The goal here is to find the biaxial strain in the (110) plane at which ZrSnSe4 (I-4) has a band gap of 1.146 eV, within 0.006 eV. We answer this with r2SCAN, using VASP. The structures used here come from an earlier relaxation with PBEsol, not with the method of the present calculations. You may choose only among 0, +1.5, +3 and +4.5 %, since no other settings can be run.

The first run, at +1.5 %, gives 1.123 eV. We are below the target, but one run cannot tell us the direction. A second run at +3 % gives 1.096 eV.

Following a straight line through the last two points, the target should lie near +0.2 %. So the next run is at 0 %, the closest setting, and gives 1.146 eV. Since this is close enough to 1.146 eV, the search is complete.